**Strain along [11-20] under uniaxial stress needed to reach a target minimum direct gap in GaS (P6_3/mmc)**

For GaS (P6_3/mmc), the question is which strain along [11-20] under uniaxial stress gives a minimum direct gap of 2.48 eV, within 0.02 eV. Calculations with HSE06+D3, run in VASP 6.6.1, are used to answer it. The data set covers the settings 0, +1, +2 and +3 % and no others.

We begin at 0 %, where the calculation gives 2.81 eV. The search began at one boundary of the settings, where the value proved too high. Moving to the only side left, it tries +2 % and finds 2.60 eV. Drawing a straight line through the last two points gives about +3.1 % for the target. The nearest setting we can use is +3 %. It gives 2.49 eV. This is close enough to 2.48 eV to stop, after three runs in total.